One at a time, 10 films with (001) faces are calculated with PBEsol in CP2K 2026.2 until one shows a minimum direct gap of 1.800 eV, within 0.100 eV.

The mean nearest-neighbour distance of each candidate is known from earlier calculations and is listed below.

| candidate | crystal structure | film | mean nearest-neighbour distance (Å) |
|---|---|---|---|
| BaSnPbO4(001) | – | 13 Å, Pb at the surface | 2.26 |
| LiScO2(001) | P4_12_12 | 8.2 Å | 1.92 |
| PbTe(001) | rock salt | 6.6 Å | 3.03 |
| RuTe2(001) | Pa-3 | 6.4 Å | 2.59 |
| Hg2As3I(001) | C2/c | 4.2 Å | 2.59 |
| ZrGeO4(001) | I4_1/a | 7.9 Å | 1.85 |
| TaAlO4(001) | P2/c | 7.3 Å | 1.87 |
| Cu4Ag2S3(001) | – | 8 Å, Ag at the surface | 2.30 |
| TiO2(001) | I4_1/amd | 14.3 Å | 1.93 |
| Sn3Se2O4(001) | – | 8 Å, Se at the surface | 2.19 |

Among films with (001) faces, a larger mean nearest-neighbour distance has mostly gone with a smaller minimum direct gap in earlier results, and this guides the search.

To begin with, Cu4Ag2S3(001) is calculated and yields 0.566 eV.

Next, because the value is too low, comes TiO2(001), whose mean nearest-neighbour distance of 1.93 Å is smaller. Its result is 1.735 eV.

The crystal thus meets the target within the tolerance, and the search ended.